The lattice parameter a of Na2S3 (Cmc2_1) should come to 6.8986 Å, give or take 0.0200 Å. We vary the share of S replaced by Se and compute the lattice parameter a with PET-OMat-S+D3(BJ) in UPET 0.3.1. The available settings are 0, 16.7, 66.7, 83.3 and 100 %. No other settings can be run.

A first calculation at 83.3 % returns 7.2711 Å.

This is too high. One run does not show which way to go, so we try 16.7 %. It gives 6.9468 Å.

A straight line through the last two points gives about 7 %. The nearest available setting is 0 %. It yields 6.8608 Å.

The search ends without a match. The target of 6.8986 Å falls between the results for 0 % and 16.7 %, but both miss the tolerance. 0 % comes closest, at 6.8608 Å. Linear interpolation gives about 7 % for the target.